Using PBE+D3(BJ) in VASP, we work through 9 crystals that contain sodium, one at a time, in search of a minimum direct gap of 3.27 eV within 0.10 eV. The table below collects the mean nearest-neighbour distance of every candidate from earlier calculations.

```
candidate   structure  mean nearest-neighbour distance (Å)
NaYI2F2           R3m                               2.5657
NaSbBr2Cl2         Pm                               2.7252
Na2SO4           Fddd                               1.7311
NaInCl4          P3m1                               2.6625
NaS2            I-42d                               2.3144
NaLuH2F2          R3m                               2.1840
NaHO           P2_1/m                               1.4217
NaBiAsBr          R3m                               2.8289
NaPBr4           Cmcm                               2.5316
```

The choice follows a trend from earlier results for crystals that contain sodium: where the mean nearest-neighbour distance is larger, the minimum direct gap is mostly smaller.

We begin with NaS2, which gives 2.07 eV. This is too low, so we turn to a crystal with a smaller mean nearest-neighbour distance: Na2SO4, with 1.7311 Å, which gives 5.24 eV. From a linear estimate through the last two results, the target lies at a mean nearest-neighbour distance of about 2.0936 Å. The closest remaining crystal, NaLuH2F2 (2.1840 Å), gives 4.23 eV. After three runs, the search ends without a match. The results so far and the rule that guides the search place the wanted crystal at a mean nearest-neighbour distance between 2.1840 Å and 2.3144 Å, yet none of the untried candidates falls in this range. The closest result is that of NaLuH2F2, at 4.23 eV.